At which share of Se replaced by Bi does the lattice parameter c of HgCdSe2 (Pmn2_1) come to 6.4464 Å, within 0.0090 Å? This is determined from r2SCAN calculations carried out in VASP. Only the settings 0, 6.25, 12.5 and 25 % are accessible to the calculations.

The first run, at 6.25 %, gives 6.2549 Å. This is below the target. To establish which way the value changes, a second run is made at 0 %, with the result 6.1594 Å.

As the previous step increased the distance from the target, the next run is made at 12.5 %, on the opposite side, with the result 6.4494 Å. The result is within the tolerance, so the search is complete after three runs. If the runs are interpolated, exactly 6.4464 Å is reached at roughly 12.40 %.